Using VASP 6.6.1 with MS2, I determine at which pressure the minimum direct gap of CeO2 (fluorite) is 2.297 eV, to within 0.005 eV. The protocol allows runs at 0, 2, 4 and 6 GPa and at no other settings.

I begin with a run at 0 GPa and obtain 2.231 eV. The first run, at the extreme end of the available settings, gave a result that was too low, so only the settings on one side of it remain. I continue with 2 GPa, which gives 2.264 eV.

A straight line through the last two runs reaches the target at about 4.0 GPa. The nearest available setting is 4 GPa, which gives 2.296 eV. This is within the tolerance, so I stop here.